We search for the biaxial strain in the (001) plane that sets the density of Zn5SeS4 (I-4m2) to 4.26 g/cm³ within 0.01 g/cm³. Each run uses Stillinger-Weber in LAMMPS. Calculations are available only at -2.4, -1.2, 0, +1.2 and +2.4 %.

At +1.2 %, the first calculation yields 4.30 g/cm³. The current result is too high. It is known that stretching a crystal usually lowers its density. This points to +2.4 %, which yields 4.26 g/cm³. The search is complete after two runs, as this result lies within the tolerance.